At which strain along [11-20] under uniaxial stress does the uniaxial stress of Ti (hcp) reach −0.850 GPa, to within 0.100 GPa? Calculations with TM in VASP can answer that. The search is confined to -1, -0.5, +0.5 and +1 %, as these are the only settings at which runs can be made.

To begin with, a calculation at +0.5 % yields 0.772 GPa.

The result so far is too high, and physics points the way: more stretching needs more tensile stress. Moving accordingly to −0.5 % gives −0.830 GPa.

This lands close enough to the target of −0.850 GPa, and the search stops there.